# Tuning the shortest interatomic distance of ZrSiO4 (I4_1/amd) by pressure

Looking for the pressure that gives ZrSiO4 (I4_1/amd) a shortest interatomic distance of 1.618 Å (within 0.002 Å). Using r2SCAN in the unnamed code. We can compute at -1, 0, 3, 7, 15, 30, 50, 60 and 100 GPa and at no other settings.

Started at 50 GPa. Result: 1.561 Å. Value too low at this point. Pressure usually brings the atoms closer together, so we try 15 GPa next. The run gives 1.601 Å. From a straight line through the last two results: about 0.1 GPa. Nearest setting, 0 GPa, gives 1.624 Å. A line through the last two points hits the target near 3.9 GPa. Closest option is 3 GPa. Got 1.619 Å. This meets the target of 1.618 Å. Done after four runs.